The question is at which biaxial strain in the (0001) plane the minimum direct gap of Sc3Zn2AlO8 (R-3m) reaches 3.290 eV, within 0.020 eV. I answered it with LDA calculations in CP2K 2026.2. Before these calculations, the structures had been relaxed with a different method, PBEsol. You can't pick an arbitrary value here. Runs are possible only at -1, 0, +1 and +2 %.

At +1 % the result is 3.035 eV. This falls short of the target. To find out which way to move, the next run is at +2 %, and it comes out at 2.868 eV. The result moved away from the target, so I went the other way, to -1 %, which gives 3.285 eV. That meets the target within the tolerance, and the search ends here.